The aim was to identify which of 10 crystals that contain gallium had a transverse speed of sound of 4.01 km/s within 0.07 km/s. Candidates were calculated one after the other with optB88-vdW in SIESTA 5.4.2.

Values of the mean nearest-neighbour distance from earlier calculations were available for all candidates and are given below.

```
candidate,structure,mean nearest-neighbour distance (Å)
GaF3,R-3c,1.93
GaN,zinc blende,1.98
GaInAs2,P-4m2,2.56
GaInSbP,R3m,2.53
GaBN2,R3m,1.67
GaBiO3,cubic perovskite,2.12
LaGaO3,cubic perovskite,2.12
GaBAsP,R3m,2.13
YGaN2,R-3m,2.29
GaInSb2,P-4m2,2.76
```

For crystals that contain gallium, earlier results indicated that the transverse speed of sound was mostly lower when the mean nearest-neighbour distance was larger. The choice of candidates followed this trend.

The first candidate was GaBN2, with a calculated transverse speed of sound of 4.96 km/s. The result exceeded the target, so a candidate with a larger mean nearest-neighbour distance was calculated next. For GaN, with 1.98 Å, the result was 4.02 km/s. The search among crystals ended here, as this candidate matched the target within the tolerance.